**On the pressure needed for a given shortest interatomic distance in ScF3 (ReO3 type)**

At which pressure does the shortest interatomic distance of ScF3 (ReO3 type) reach 1.976 Å, within 0.004 Å? Calculations with PBEsol in the unnamed plane-wave code answer this. Runs could be performed at -2, -1, 0, 1.5, 3, 5, 7.5 and 10 GPa and at no other settings.

The first run, at 0 GPa, gives 2.010 Å. Here the value was too high, and pressure usually brings the atoms closer together. The next setting chosen on that basis was 5 GPa, giving 1.979 Å. That result is within the tolerance, and no further runs were needed.